Finding the biaxial strain in the (0001) plane that gives ZrMnO3 (R3c) a target band gap

This section determines the biaxial strain in the (0001) plane for which ZrMnO3 (R3c) attains a band gap of 1.715 eV, to within 0.008 eV, using PBEsol calculations in VASP. Runs can be carried out only at -0.75, 0, +0.75 and +1.5 %, so the answer has to be found among these settings.

Starting at +0.75 %, the calculation returns 1.778 eV. The result so far is too high, but with only one point the direction of change is not yet known. A second run at −0.75 % gives 1.645 eV. By a linear estimate from the two most recent runs, the target lies at about +0.04 %. The calculation at the nearest available setting, 0 %, gives 1.714 eV. This result lies close enough to the target, so no further runs are needed.